We want the share of Ti replaced by Co at which Ti (hcp) has a volume per atom of 17.243 Å³. A tolerance of 0.300 Å³ is allowed. The runs use PBE in VASP. The available settings are 0, 16.7, 50 and 100 %. No other values can be run.

The first run is at 50 %. It gives 13.186 Å³. The result lies below the target. To see which way to move, we run at 0 %. The value there is 17.293 Å³.

This is within the tolerance. The search ends after two runs. To hit 17.243 Å³ exactly, the setting would be about 0.6 %. This is an interpolation between the runs.